### Finding the biaxial strain in the (100) plane that gives Cd2SeS (Cm) a chosen strain normal to the plane

This section searches for the biaxial strain in the (100) plane that gives Cd2SeS (Cm) a strain normal to the plane of −0.59 %, within 0.10 %, using MACE-MPA-0+D3(BJ) in MACE. Only the settings -1, -0.5, +0.5 and +1 % can be used for runs.

The search begins with a run at +1 %, which gives −1.32 %. The next run uses +0.5 %. It was chosen because the value so far is too low and because a crystal that is stretched in a plane usually gets thinner across it. The result is −0.65 %. The result is within the tolerance, which ends the search.